The question addressed here is at which biaxial strain in its plane the band gap of MoS2 (single layer) reaches 1.303 eV, within 0.040 eV, and calculations with VASP at the LAK level are used to answer it. In practice this question can only be addressed at 0, +1, +2 and +4 %, since these are the only settings at which runs are possible.

A calculation at 0 % provides the starting value of 1.555 eV. A value that is too high at the very end of the range leaves only the settings on one side to be tried, and the search accordingly moved to +1 %, where the result was 1.328 eV. Since this meets the target of 1.303 eV within the tolerance, the search ended here, having required two runs in all.